Finding the biaxial strain in the (010) plane that sets the density of ZnCdSi2O6 (Cm)

Goal: find the biaxial strain in the (010) plane that gives ZnCdSi2O6 (Cm) a density of 5.580 g/cm³, to within 0.010 g/cm³. Each run is a PBEsol calculation in VASP. Calculations exist for -1.5, -0.75, 0, +0.75 and +1.5 % and for no other settings.

First run: −0.75 %, giving 5.750 g/cm³. The current value is too high, and stretching a crystal usually lowers its density. We therefore try +0.75 % and get 5.634 g/cm³.

From the last two runs, a straight line hits the target at roughly +1.45 %. At +1.5 %, the closest setting, the result is 5.575 g/cm³. That is close enough to 5.580 g/cm³. The search stops after three runs.

The runs appear below in the order in which they were done.

| strain (%) | density (g/cm³) |
|---|---|
| −0.75 | 5.750 |
| 0.75 | 5.634 |
| 1.5 | 5.575 |